Our question concerns GaInSbAs (Pmm2): which strain along [010] under uniaxial stress yields a volume per atom of 29.98 Å³ within 0.02 Å³? We proceed by running PBE calculations in CP2K. Since calculations could be done at -1, 0, +1 and +2 % only, the question must be answered among these values.

The first run, at 0 %, gives 30.14 Å³.

-1 % is the next choice: the value is too high, and stretching a crystal usually gives it more volume. It yields 29.98 Å³. This lies within the tolerance, so 29.98 Å³ counts as reached after two runs in total.